At which strain along a shortest lattice vector under uniaxial stress does the electron affinity of WMo3S8 (single layer) come to 3.942 eV? We accept results within 0.010 eV. The calculations use HSE06@PBE in GPAW. The relaxation of the structures was done beforehand, with r2SCAN. Only the following settings are possible for the runs: 0, +1.5, +3 and +4.5 %.

We begin with a run at 0 %. It gives 3.846 eV. The search started at one end of the range, and the result was too low. That leaves only the settings on one side. I chose +1.5 % for the next run. The result was 3.942 eV. So the target of 3.942 eV is met within the tolerance. It took two runs.